At what biaxial strain in the (100) plane does the density of Sn2Sb2Te3S2 (Cm) come to 5.67 g/cm³, within 0.02 g/cm³? Calculations with r2SCAN in VASP provide the answer. I could run the calculations only at the following settings: -4.5, -3, -1.5 and 0 %.

At 0 %, the first calculation yielded 5.38 g/cm³.

The last result was too low, and because stretching a crystal usually lowers its density, the following run used -1.5 %. It returned 5.53 g/cm³.

A straight line through the last two runs reaches the target at about -2.9 %. The nearest available setting is -3 %, and it gave 5.68 g/cm³.

With this value inside the tolerance, I ended the search, having made three runs.